# Matching a target mean nearest-neighbour distance within a set of crystals of space group R-3

A search is made among 10 crystals of space group R-3 for a mean nearest-neighbour distance of 2.6877 Å, within 0.0300 Å. One candidate at a time is calculated, with PET-OMat-S in UPET.

Each candidate's mean atomic mass is known from the start. The values are as follows.

| candidate | mean atomic mass (u) |
|---|---|
| MnGeO3 | 35.11 |
| La3Rh2 | 124.51 |
| CaMnO3 | 28.60 |
| La2MgTiO6 | 44.60 |
| C | 12.01 |
| Li2NbAsO6 | 27.77 |
| CdCoC2S6 | 38.77 |
| ZnSiO3 | 28.29 |
| NbAg2BiO6 | 61.36 |
| Ba2Zr2Ge3O12 | 45.63 |

Earlier results for crystals of space group R-3 show that those with a higher mean atomic mass mostly have a larger mean nearest-neighbour distance. This was used to guide the choice.

The search starts with ZnSiO3, for which a mean nearest-neighbour distance of 1.8334 Å is obtained.

Too low. Next comes NbAg2BiO6, whose mean atomic mass is higher (61.36 u). Result: 2.0976 Å.

Since the last value falls short of the target, a candidate with a higher mean atomic mass is chosen. La3Rh2 (124.51 u) gives 2.9296 Å.

No crystal was found after three runs. A mean atomic mass between 61.36 u and 124.51 u is indicated by the results and by the rule that guided the search. No untried candidate lies in this interval. The nearest value obtained was 2.9296 Å, for La3Rh2.